Using GFN1-xTB in tblite 0.8.0, we went through 12 point defects in crystals that contain carbon one candidate at a time, looking for one with a change in volume per atom of 3.899 %, within 0.200 %.

The distance to the site's neighbours of each candidate is known from earlier calculations and is listed below.

```
candidate  crystal structure                                                                defect  mean distance to neighbours (Å)
GeC7                   P-43m                                             B-doped, cell of 64 atoms                            1.616
Si4GeC5                   Cm                                             N-doped, cell of 30 atoms                            1.930
Si3SnC4                 P3m1  Ga-doped, −1.5% biaxial strain in the (0001) plane, cell of 32 atoms                            2.024
Si5Ge4C                I-4m2                                                                10% Ga                            2.503
Si5SnC6                   R3                                             N-doped, cell of 48 atoms                            1.945
Ti4C3N                 Pm-3m                                            Cl-doped, cell of 32 atoms                            2.318
Ti2CN                   Pmmn                                             S-doped, cell of 32 atoms                            2.315
SiC5                    P3m1  N-doped, +0.75% biaxial strain in the (0001) plane, cell of 54 atoms                            1.824
SiGe5C6                 P31m                                             N-doped, cell of 36 atoms                            2.071
TaSi3C4                 P3m1                                            Nb-doped, cell of 32 atoms                            2.199
V2CN                  P4/mmm                                             P-doped, cell of 32 atoms                            2.216
GeC                      R3m                                            In-doped, cell of 30 atoms                            2.210
```

Among point defects in crystals that contain carbon, a larger distance to the site's neighbours has mostly gone together with a larger change in volume per atom in earlier results. This trend guides which candidate we try next. The search starts with P-doped V2CN, which gives 3.385 %. Since the value is too low, the next candidate should have a larger distance to the site's neighbours. We chose S-doped Ti2CN, with 2.315 Å, and found 3.918 %. This is within the tolerance of the target value, so this crystal is the one we were looking for, found after two runs.